**Finding the biaxial strain in the (001) plane that gives BaMnGe (P4/nmm) a chosen density**

At which biaxial strain in the (001) plane does the density of BaMnGe (P4/nmm) reach 4.89 g/cm³, within 0.01 g/cm³? We answer this with calculations using CHGNet 0.3.0 in the chgnet package. Settings in between cannot be run. The allowed settings are -2.4, -1.6, -0.8 and 0 %.

At 0 %, the first run gives 4.80 g/cm³. The result so far is too low. We know that stretching a crystal usually lowers its density. So the next run uses -1.6 %. It gives 4.86 g/cm³. The last two runs give a linear estimate of about -2.40 %. The nearest available setting is -2.4 %. There we get 4.89 g/cm³. 4.89 g/cm³ at -2.4 % is within the tolerance. The search is complete after three runs.